# A search over biaxial strain in the (0001) plane for a chosen strain normal to the plane of Zn8Se3S5 (P3m1)

The aim was to find the biaxial strain in the (0001) plane at which the strain normal to the plane of Zn8Se3S5 (P3m1) reached 1.167 %, within 0.100 %. This was done with r2SCAN calculations in VASP 6.6.1. Runs were possible at -2, -1, +1 and +2 % and at no intermediate or further settings.

A first run was made at +2 % and gave −1.166 %. The value so far was too low. Since a crystal that is stretched in a plane usually gets thinner across it, the next run used −1 %, which gave 0.613 %.

Drawing a straight line through the last two results placed the target near −1.9 %. The closest setting available was −2 %, and it gave 1.217 %. Since this fell within the tolerance, the search stopped after three runs.